Calculations with r2SCAN in the unnamed plane-wave code, made for one candidate at a time, are to find which of 12 cadmium-doped crystals has a maximum gap near the Fermi level of 1.9 eV, within 0.1 eV. The table below lists the distance to the site's neighbours of each candidate, taken from calculations made earlier.

| candidate | crystal structure | defect | mean distance to neighbours (Å) |
|---|---|---|---|
| MgZnSiGeO6 | R3 | Cd-doped, cell of 40 atoms | 2.235 |
| Sc2S3 | Fddd | Cd-doped, cell of 40 atoms | 2.686 |
| Sc2GaInO6 | R3 | Cd-doped, cell of 40 atoms | 2.228 |
| Mg2ZnSe2S | Cmc2_1 | Cd-doped, cell of 48 atoms | 2.579 |
| CuAgHgSiSe4 | I-4 | Cd-doped, cell of 32 atoms | 2.695 |
| ZnCu2SiSe4 | Pmn2_1 | Cd-doped, cell of 32 atoms | 2.641 |
| ScGaCu2O4 | P-3m1 | Cd-doped, cell of 32 atoms | 2.244 |
| La2O3 | P-3m1 | Cd-doped, cell of 45 atoms | 2.647 |
| ZnAlGaSe4 | I-4 | Cd-doped, cell of 35 atoms | 2.618 |
| YAlO3 | Pnma | Cd-doped, cell of 40 atoms | 2.141 |
| GaAlP2 | P3m1 | Cd-doped, cell of 36 atoms | 2.509 |
| MgZn3Hg2S6 | Cm | Cd-doped, cell of 24 atoms | 2.512 |

For cadmium-doped crystals, previous results indicate that the maximum gap near the Fermi level is mostly smaller where the distance to the site's neighbours is larger. The search uses this to select candidates.

The first candidate is Cd-doped ZnCu2SiSe4, whose maximum gap near the Fermi level comes out as 0.9 eV. Since the value is too low, Cd-doped GaAlP2 is chosen next for its smaller distance to the site's neighbours of 2.509 Å. It yields 1.9 eV. The value matches 1.9 eV within the tolerance, so this is the crystal sought.